### Finding the share of Sn replaced by C at which Si5Sn (P3m1) reaches a target lattice parameter a

We sought the share of Sn replaced by C at which the lattice parameter a of Si5Sn (P3m1) reaches 4.00 Å, within 0.02 Å, using MACE-MPA-0 calculations in MACE. Within this study, runs can be made at 0, 25, 75 and 100 % and at no other setting.

At 75 %, the initial calculation yields 3.74 Å.

A second run at 100 %, made because the first value was too low and the direction not yet known, yields 3.59 Å.

Linear estimation from the last two results places the target near 32 %, so we ran 25 %, which yields 3.91 Å.

From a straight line through the two most recent points, the target lies at roughly 4 %. At 0 %, the closest setting available, we obtain 3.99 Å.

The result agrees with the target of 4.00 Å within the tolerance, so the search stopped here.